### AlN (zinc blende): the share of Al replaced by Sc needed for a wanted density

At which share of Al replaced by Sc does the density of AlN (zinc blende) reach 3.317 g/cm³, within 0.010 g/cm³? I answer this with PBEsol calculations in the unnamed plane-wave code. I can run calculations only at the following settings: 0, 25, 50, 75 and 100 %.

The first run, at 50 %, gives 3.379 g/cm³. This is too high. A single run does not tell me the direction, so I add a run at 100 % and get 3.452 g/cm³.

The linear estimate from the last two runs is about 8 %. I run the closest setting, 0 %, and get 3.245 g/cm³. From a straight line through the last two points, the target lies at roughly 35 %. I use 25 % and get 3.319 g/cm³. That is within the tolerance, so the search ends here.